Target: a minimum optical phonon frequency of 33 cm⁻¹, within 6 cm⁻¹, among 9 crystals of three elements. Each candidate is calculated in turn using r2SCAN in VASP 6.6.1. Below is the bulk modulus of each candidate, taken from earlier calculations.

```
candidate     structure  bulk modulus (GPa)
Hg2SeS            P-4m2                  54
HfPtSi     half-Heusler                 177
B2SbAs            P-4m2                 119
Mg2SiO4          spinel                 196
Sc2AlN3           P-3m1                 228
Cd6TeS5            P31m                  57
AlBiO3              R3c                 140
LaAgO2             R-3m                 100
Cd2TeSe             R3m                  45
```

Earlier results for crystals of three elements show that those with a higher bulk modulus mostly have a higher minimum optical phonon frequency, which guides the choice.

A first calculation, for LaAgO2, gives 85 cm⁻¹. That is too high. The next candidate has a lower bulk modulus: Hg2SeS (54 GPa), which gives 14 cm⁻¹. A linear estimate from the last two results places the target near a bulk modulus of 66 GPa. The closest remaining candidate is Cd6TeS5, at 57 GPa, which gives 39 cm⁻¹. Close enough to 33 cm⁻¹, so this crystal is the one looked for.